**Finding the biaxial strain in the (0001) plane at which W3MoS8 (P-6m2) reaches a target density**

We determine at what biaxial strain in the (0001) plane the density of W3MoS8 (P-6m2) comes to 6.848 g/cm³ within a tolerance of 0.020 g/cm³. The calculations are carried out with PET-OMat-S+D3(BJ) in UPET 0.3.1. Runs are available at -1.2, 0, +1.2 and +2.4 % and at no other setting.

At -1.2 %, the starting point of the search, the result is 7.246 g/cm³. As the current result is too high and stretching a crystal usually lowers its density, the search continues on the side this indicates, with 0 %. That run gives 7.109 g/cm³. Fitting a straight line to the last two results suggests a setting of about +2.3 %. The run at +2.4 %, which is closest to this estimate, gives 6.851 g/cm³. Since this falls inside the tolerance, the search ends, after three runs in total.